Which pressure yields a band gap of 1.55 eV (within 0.03 eV) for GeO2 (rutile)? We answer with PBEsol calculations in Quantum ESPRESSO. Only 0, 2.5, 5, 7.5 and 10 GPa are available as settings for the runs.

The first run, at 5 GPa, gives 1.81 eV. The result lies above the target. To find the direction, we run at 2.5 GPa, which yields 1.69 eV. A straight line through the last two runs reaches the target at about -0.4 GPa. The nearest available setting, 0 GPa, gives 1.56 eV. We accept this result, since it falls within the tolerance around the target 1.55 eV. The search ends after three runs.